To find the pressure at which the density of HfSnPb2O6 (P4/mmm) is 9.761 g/cm³, within 0.030 g/cm³, I ran a series of calculations with MACE-MPA-0 in MACE. The settings open to us are 0, 2.5, 5 and 10 GPa, and no other values can be run.

My starting point was 0 GPa, and the result there was 9.478 g/cm³. The value so far was too low, and since pressure raises the density, the next setting had to lie on the side that corrects this. I chose 2.5 GPa, which gave 9.623 g/cm³. Drawing a straight line through the last two results puts the target at roughly 4.9 GPa. The closest setting I could use was 5 GPa, and there the result was 9.760 g/cm³. Since this lies within the tolerance, the search was complete after three runs.